Search over biaxial strain in the plane normal to [001] for the width of the top valence band of C (Cmcm)

Looking for the biaxial strain in the plane normal to [001] that gives C (Cmcm) a width of the top valence band of 3.51 eV (within 0.06 eV). Using PBEsol in the unnamed plane-wave code. Settings are limited to -3.63, -0.15, 0 and +1.64 %. Other values cannot be run.

First calculation at 0 % gives 3.69 eV. Too high. Probe at -3.63 % to find the direction. It gives 4.41 eV. By a straight line through the last two points, the target lies at about +0.91 %. The run at +1.64 %, the closest setting available, gives 3.37 eV. Target 3.51 eV sits between 0 % and +1.64 %. No available setting in between. Neither result is within the tolerance. Closest: +1.64 %, 3.37 eV. Straight-line estimate for the target: about +0.92 %.